### Screening films that contain germanium for a chosen electron affinity

Goal: find, among 15 films that contain germanium, one with an electron affinity of 3.780 eV (±0.070 eV). Each candidate is calculated in turn with PBEsol in GPAW 26.7.0.

Here are the candidates with their mean nearest-neighbour distance, taken from earlier calculations:

```
candidate       crystal structure                               film  mean nearest-neighbour distance (Å)
Si2Ge3C(010)                   Cm                              7.2 Å                                2.049
Si2GeC(100)                Pmn2_1                              8.4 Å                                1.997
Si5Ge2C3(100)                  C2                             11.4 Å                                2.013
Ge5Te4S(010)                   Cm                              8.2 Å                                2.675
CaGe2(11-20)               P6_3mc                              8.0 Å                                2.639
GeSnSeS(11-20)                R3m                              6.0 Å                                2.481
Cu2GeSe3(010)                  Cc                             11.7 Å                                2.367
GeSe2(110)                  I-42d                              8.2 Å                                2.298
SiGeO4(010)                P2_1/c                              8.7 Å                                1.774
GeSnO4(001)               P-42_1m                             18.3 Å                                1.935
Si2Ge2Cl(010)                   –  13 Å, H-capped, Cl at the surface                                2.269
Si3Ge4C(010)                   Cm                              9.4 Å                                2.166
GeSnTeSe(110)                P4mm                             11.8 Å                                2.671
Mg2Ge(111)           antifluorite                              3.7 Å                                2.716
Ge3SnTe4(010)                  Cm                              4.2 Å                                2.786
```

The choice uses a trend from earlier results for films that contain germanium: where the mean nearest-neighbour distance is larger, the electron affinity is mostly smaller.

Starting with Mg2Ge(111): 2.892 eV.

Fell short. Next, GeSe2(110), whose mean nearest-neighbour distance is smaller at 2.298 Å, gives 4.583 eV.

Linear estimate: the target sits at a mean nearest-neighbour distance near 2.496 Å. Of the remaining candidates, GeSnSeS(11-20) (2.481 Å) is closest, giving 4.086 eV.

By a linear estimate the target needs a mean nearest-neighbour distance of about 2.594 Å. I ran CaGe2(11-20) (2.639 Å), the nearest remaining, and got 3.814 eV.

That is the one, so no further candidates need to be checked.